Finding the right pressure for the mean nearest-neighbour distance of NbC (rock salt)

We looked for the pressure that brings the mean nearest-neighbour distance of NbC (rock salt) to 2.207 Å, with a tolerance of 0.001 Å, using PBEsol in Quantum ESPRESSO 7.5. Only the settings 0, 2.5, 5 and 7.5 GPa were possible for the runs.

The run at 0 GPa comes out at 2.224 Å.

Our current value is too high. From physics we expect that pressure usually brings the atoms closer together. Following that, we chose 2.5 GPa, and it gave 2.218 Å.

A straight line through the last two runs reaches the target at about 7.1 GPa. The nearest setting we can use is 7.5 GPa, and it gives 2.207 Å.

That lies within the tolerance of the target, so no more runs are needed.